Runs with PET-MAD-S 1.6 in UPET 0.3.1 are used to find the biaxial strain in the (0001) plane at which ZnCd5Te6 (P31m) reaches a mean nearest-neighbour distance of 2.7664 Å. A deviation of up to 0.0020 Å is accepted. The settings available for runs are -2, -1, 0, +1 and +2 %, and no others.

First run: at 0 %, the value is 2.7578 Å. The value so far is too low. We know that stretching a crystal usually moves its atoms apart. This points to +2 % as the next setting. It gives 2.7772 Å. Drawing a straight line through the last two results gives about +0.9 %. The nearest setting we can use is +1 %. There the value is 2.7674 Å. This falls within the tolerance of the target value, 2.7664 Å. The search ends after three runs.